The question here is which of 13 crystals that contain arsenic has an effective electron mass of 1.06 mₑ, within 0.02 mₑ. The effective electron mass is calculated with PBE in VASP 6.6.1, one candidate at a time.

The following table gives the band gap of the candidates, as found in earlier calculations.

```
candidate	structure	band gap (eV)
Al3InAs4	R3m	0.8
Ga7As2P5	R3m	1.0
Ga3AlAs4	P-43m	0.5
Al6SbAs2P3	C2	1.0
BaSrMg4As4	P-3m1	1.1
Al2In4As3P3	P3m1	0.4
Ga2B3As2N3	Cm	0.5
Sb2AsPO10	C2	2.1
Al3Ga3As4P2	Pmn2_1	1.3
Ga3AsP2	P3m1	0.9
Ga7Sb3AsP3	R3	0.4
TaNbSbAsO10	Amm2	2.4
Al4Ga2SbAs4P	C222	1.0
```

Earlier results for crystals that contain arsenic show that those with a larger band gap mostly have a larger effective electron mass. This guides the choice of the next candidate.

We begin with Al4Ga2SbAs4P, which gives 0.10 mₑ.

The value lies below the target, so the next candidate should have a larger band gap. We choose TaNbSbAsO10 (2.4 eV) and obtain 1.06 mₑ.

This crystal is the one we were looking for, found after two runs.